Which of 9 crystals of three elements has a volume per atom of 23.6 Å³, within 0.6 Å³? The volume per atom is calculated with PBE in CP2K, one candidate at a time.

Known mean atomic mass for all candidates:

```json
[
  {"candidate": "MgHg2S3", "structure": "I-4m2", "mean atomic mass (u)": 86.94},
  {"candidate": "Ti2Al4W3", "structure": "C222", "mean atomic mass (u)": 83.91},
  {"candidate": "SiGeO4", "structure": "Fmmm", "mean atomic mass (u)": 27.45},
  {"candidate": "Al2NiRu", "structure": "Heusler", "mean atomic mass (u)": 53.43},
  {"candidate": "TiNbSe4", "structure": "Cmmm", "mean atomic mass (u)": 76.11},
  {"candidate": "Lu2SO2", "structure": "P-3m1", "mean atomic mass (u)": 82.80},
  {"candidate": "CsSrBr3", "structure": "P1", "mean atomic mass (u)": 92.05},
  {"candidate": "GaAlSb2", "structure": "F-43m", "mean atomic mass (u)": 85.06},
  {"candidate": "TiAlW", "structure": "P-6m2", "mean atomic mass (u)": 86.23}
]
```

Earlier results for crystals of three elements show that those with a higher mean atomic mass mostly have a larger volume per atom. Used this to choose the next candidate.

For CsSrBr3, taken first, the calculated volume per atom is 43.9 Å³. Too high, so next a crystal with a lower mean atomic mass: Al2NiRu (mean atomic mass 53.43 u), which gives 12.8 Å³. Since the last result is too low, tried TiNbSe4 (a higher mean atomic mass, 76.11 u) and got 23.6 Å³. This is the crystal sought (target 23.6 Å³). Search stopped after three runs.